Our candidates are 15 crystals that contain arsenic. The goal is a net spin moment per atom of 0.17 μB, within 0.04 μB. Each calculation uses PBEsol in GPAW and covers one crystal. The crystal structures were relaxed beforehand with a different method, PBE. We already know the density of states near the Fermi level of each candidate from earlier calculations:

```
candidate	structure	DOS within 0.2 eV of the Fermi level (states/eV per atom)
VCrAs2	P-3m1	0.689
VMnAs2	P-3m1	0.769
SrCr2As2	I4/mmm	0.694
Fe2Cu2SbAs	P4mm	0.484
LaCo2As2	I4/mmm	0.619
Co2Cu2SbAs	P4mm	0.824
MnPtAs	half-Heusler	0.284
YFeAsS	P4/nmm	0.599
Cr2AsP	P-6m2	0.683
Cr2AsP	Pmn2_1	1.061
TiInAs2	P3m1	0.757
MnAs	Pnma	1.147
Mn2CuAuAs2	P-4m2	0.482
BaCr2As2	I4/mmm	0.753
Fe3Rh3AsP2	Pm	0.737
```

Earlier results give us a rule of thumb for crystals that contain arsenic. When the density of states near the Fermi level is higher, the net spin moment per atom is mostly smaller. This guides which candidate we try.

We start with Cr2AsP (P-6m2). The result is 1.06 μB.

This is too high, so we go to a crystal with a higher density of states near the Fermi level. That is MnAs, with 1.147 states/eV per atom. Its result is 0.00 μB.

Using a straight line through the last two results, we aim for a density of states near the Fermi level near 1.073 states/eV per atom. The best match left is Cr2AsP (Pmn2_1), at 1.061 states/eV per atom. It gives 0.14 μB.

The search is over after three runs: this crystal is the one we were looking for.